The volume per atom of Si2CO6 (C222) depends on the pressure. The setting at which it reaches 11.63 Å³, within 0.03 Å³, is located here by calculations with MACE-MPA-0+D3(BJ) in MACE 0.3.16. Only the settings 0, 2.5, 5 and 7.5 GPa are accessible to calculation.

The initial run is made at 0 GPa. It gives 11.70 Å³.

At this stage the result is too high. It is known that pressure lowers the volume per atom, and the search therefore moves to 2.5 GPa, where the value is 11.53 Å³.

The search ends without a setting that satisfies the tolerance. The closest result, 11.70 Å³, belongs to 0 GPa. The target of 11.63 Å³ lies between the results for 0 GPa and 2.5 GPa, and a straight line between them meets it at about 1.0 GPa.